At which share of S replaced by Te does the lattice parameter a of WMoS4 (single layer) come to 3.3677 Å, within 0.0200 Å? This is determined here by calculations with CHGNet 0.3.0, carried out in the chgnet package. Only the settings 0, 25, 50, 75 and 100 % were available for the runs.

We start at 100 %, where the calculation yields 3.5299 Å.

The opening run sat at one end of the available settings, and the value it produced was too high. The remaining candidates all lie on one side, so 50 % comes next. Its result is 3.3544 Å.

This meets the target of 3.3677 Å within the tolerance, so the search stops after two runs.